PBEsol calculations in the unnamed code are used to find at which pressure the density of ZrPbSeO2 (P4/mmm) equals 7.82 g/cm³, within 0.07 g/cm³. The accessible settings are limited to 0, 3, 6 and 12 GPa, and no intermediate values can be run.

At 6 GPa, the first run gives 7.70 g/cm³.

It is known that pressure raises the density. With the current value too low, the search moves to 12 GPa, and the run returns 8.03 g/cm³.

The search ends without a match. Settings 6 GPa and 12 GPa are neighbours, and their results bracket the target of 7.82 g/cm³, yet both fall outside the tolerance. Of the two, 6 GPa comes closest at 7.70 g/cm³. Linear interpolation places the target at about 8.2 GPa.